At what share of Se replaced by S does the band gap of GeSe2 (Fdd2) reach 1.81 eV, within 0.04 eV? This is determined by calculations with PBE in VASP. Runs may be made at 0, 25, 50, 83.3 and 100 %. No other settings are possible.

The first run, at 83.3 %, gives 2.02 eV. This is too high. One run does not show which direction to take, so a second run is made at 100 %. It gives 2.26 eV. The last step went the wrong way, so the next run is at 50 %, on the other side. It gives 1.79 eV. Since this is within the tolerance, the search is closed, having taken three runs in total. By interpolation between the runs, the exact value of 1.81 eV corresponds to about 52.9 %.